Workflow record: density of Al5GaSb2As4 (P1) controlled by biaxial strain in the (100) plane

At which biaxial strain in the (100) plane would the density of Al5GaSb2As4 (P1) come to 3.98 g/cm³, within 0.01 g/cm³? This was determined by PBE calculations in VASP. The set of settings at which runs could be made was restricted to -2, -1, 0, +1 and +2 %.

Starting at 0 %, the calculated value was 4.03 g/cm³. The run left the value too high. As stretching a crystal usually lowers its density, the setting was moved to +2 %, and the result was 3.92 g/cm³. From the last two runs, a linear estimate placed the target near +0.9 %. The nearest available setting, +1 %, gave 3.98 g/cm³. The result lay close enough to the target of 3.98 g/cm³, so the search stopped here.